## Finding the pressure that sets the minimum direct gap of Al2Ga2SbAs3 (Fmm2)

Target: a minimum direct gap of 1.383 eV ± 0.008 eV for Al2Ga2SbAs3 (Fmm2). Setting varied: pressure. Method: HSE06@PBE in GPAW 26.7.0. Before the property calculations, each structure was relaxed with PBEsol. Runs are available only at 0, 1, 2, 3 and 4 GPa.

At 4 GPa, the starting point, the result is 1.542 eV. A run at one limit of the range gave a value that is too high. The search can only move inward from there. Next comes 3 GPa, with a result of 1.518 eV. The last step went the right way but not far enough, so the next run is at 2 GPa. It gives 1.485 eV. A linear estimate from the last two runs puts the target near -1.1 GPa. The closest setting available is 0 GPa, and it yields 1.381 eV. This meets the target of 1.383 eV within the allowed deviation. No further runs are needed.